We want to know the biaxial strain in its plane for which the film height of SnBiSbTe4 (single layer) comes to 11.53 Å within 0.03 Å. Calculations with PBE, carried out in VASP 6.6.1, will tell us. Only -3, -1.5, 0, +1.5 and +3 % are available as settings for the runs, and any answer must be chosen from among them.

A first run at 0 % gives a value of 11.22 Å. Because the result is too low and a single run says nothing about the direction, we add a run at +1.5 %. The result is 11.06 Å. If we draw a straight line through the two most recent results, it meets the target near -2.9 %. We therefore run at -3 %, the closest setting we can use, and get 11.55 Å. This lies within the tolerance of the target, so the search ends here.

The table below lists every run described above, in the order in which it was carried out.

| strain (%) | height (Å) |
|---|---|
| 0 | 11.22 |
| 1.5 | 11.06 |
| -3 | 11.55 |